## Finding a crystal with a given defect formation energy among point defects in crystals that contain scandium

Exercise: which of 13 point defects in crystals that contain scandium has a defect formation energy of 9.8 eV, within 0.6 eV? The defect formation energy is calculated with r2SCAN in VASP 6.6.1, one candidate at a time. Each candidate's outward shift of the neighbours is known from earlier calculations and is shown in the table.

| candidate | crystal structure | defect | mean outward shift of neighbours (Å) |
|---|---|---|---|
| YScSi2O7 | C2 | O vacancy (site 2 of 4), cell of 32 atoms | −0.2 |
| Sc2AlInN4 | P2/m | Sc-on-In antisite, cell of 32 atoms | 0.0 |
| ScCu2IN2 | P-6m2 | Cu vacancy, cell of 23 atoms | 0.1 |
| ScAl3N4 | Pm-3m | N vacancy (next to 6 Al), cell of 31 atoms | 0.1 |
| YSc2InN4 | Pmmm | Sc vacancy, cell of 31 atoms | 0.2 |
| YScAlN3 | Cm | Y vacancy (site 2 of 2), cell of 23 atoms | 0.1 |
| LuScTa2O8 | P2 | O vacancy (next to 1 Lu, 1 Sc and 1 Ta), cell of 23 atoms | 0.0 |
| Ba2ScTaO6 | P4/mmm | Ba vacancy, cell of 29 atoms | 0.1 |
| Sc3AlN4 | C2/m | Sc vacancy (site 1 of 2), cell of 31 atoms | 0.1 |
| ScZrAgS4 | Imma | Ag vacancy, cell of 27 atoms | 0.0 |
| ScAl3Ga4N8 | Pm | Al vacancy (site 3 of 3), cell of 31 atoms | 0.3 |
| Sc5Al3N8 | P-6m2 | Al-on-Sc antisite (site 3 of 3), cell of 48 atoms | −0.1 |
| Sc3InN4 | I4/mmm | Sc-on-In antisite, cell of 32 atoms | −0.1 |

What do earlier results tell us? For point defects in crystals that contain scandium, the defect formation energy is mostly higher when the outward shift of the neighbours is larger. We pick candidates with this in mind. We start with the Ba vacancy in Ba2ScTaO6. The result is 9.1 eV. We are too low. A crystal with a larger outward shift of the neighbours should help. The Sc vacancy in YSc2InN4 has 0.2 Å and gives 9.2 eV. This matches the target of 9.8 eV, so this crystal is the answer.